## Finding a target effective electron mass among crystals of three elements

This section records a search among 11 crystals of three elements for one with an effective electron mass of 0.237 mₑ, within 0.010 mₑ. Each candidate was calculated in turn with HSE06 in VASP. I start from the band gaps obtained in earlier calculations, which the table below gives for each candidate.

| candidate | band gap (eV) |
|---|---|
| Si2N2O (Cmc2_1) | 6.618 |
| GaIn6Sb7 (R3) | 0.336 |
| GaAlSb2 (P3m1) | 0.922 |
| CeSnO4 (P4/mmm) | 2.077 |
| TaIrGe (half-Heusler) | 1.647 |
| Ag2SiTe3 (Cmc2_1) | 1.314 |
| CsZnP (P-6m2) | 1.463 |
| Hg3PbTe4 (P-43m) | 0.418 |
| LiPbBr3 (cubic perovskite) | 2.123 |
| InAlN2 (P3m1) | 2.168 |
| GaB3N4 (P-43m) | 5.024 |

I relied on a trend seen in earlier results for crystals of three elements: where the band gap is larger, the effective electron mass is mostly larger as well.

For the first candidate, GaIn6Sb7, the effective electron mass is 0.018 mₑ.

That is too low, so I turned next to a crystal with a larger band gap: InAlN2, whose band gap is 2.168 eV. It gives 0.198 mₑ.

Since the result is too low, the next candidate has a larger band gap. I chose GaB3N4 (5.024 eV), which gives 0.459 mₑ.

After three runs, the search ends without a match. From the results so far and the rule that guided the search, I expected the wanted crystal to have a band gap between 2.168 eV and 5.024 eV, but none of the untried candidates falls in that range. The closest result was that of InAlN2, at 0.198 mₑ.